I search 12 crystals that contain aluminium for a formation energy of -0.381 eV/atom, within 0.030 eV/atom. Each candidate gets its own r2SCAN calculation in the unnamed plane-wave code.

Here is the mean nearest-neighbour distance for each candidate, as known from earlier calculations.

```
candidate	structure	mean nearest-neighbour distance (Å)
Al3NiCu2	P-3m1	2.503
Al2Pt	I4/mcm	2.623
Al3Ga2InAs6	Pm	2.464
AlGa3Bi3P	Pmm2	2.624
ScAlGa6O12	P1	1.858
AlInBiAs	R3m	2.580
Al6Ni2PtRh3	P4mm	2.542
Al4Ag3	I4/mmm	2.812
ZnAlCuSe3	Cm	2.394
AlAu5	P-62m	2.836
Al4GaCu5	P4/mmm	2.575
Al2Ru	CdI2 type	2.542
```

The choice follows a trend from earlier results for crystals that contain aluminium: a larger mean nearest-neighbour distance mostly comes with a higher formation energy. For AlGa3Bi3P, the first candidate, the formation energy comes out at -0.089 eV/atom. Since the result lies above the target, I pick Al3NiCu2, whose mean nearest-neighbour distance is smaller at 2.503 Å. It gives -0.383 eV/atom. That does it: Al3NiCu2 gives -0.383 eV/atom, within range of -0.381 eV/atom.